### Mo2TeSe3 (P3m1): strain along [0001] under uniaxial stress required for a given uniaxial stress

The strain along [0001] under uniaxial stress at which the uniaxial stress of Mo2TeSe3 (P3m1) equals 0.5 GPa, to within 0.1 GPa, is found by calculations in UPET with PET-MAD-S 1.6+D3(BJ). The calculations are restricted to the settings -1.5, -0.75, +0.75 and +1.5 %.

The search begins at −0.75 %, where the value is −0.5 GPa. With the value too low, the next setting is chosen on the side indicated by physics: more stretching needs more tensile stress. This gives +1.5 %, with the result 0.5 GPa. The result lies within the tolerance, and the search stops here, after two runs.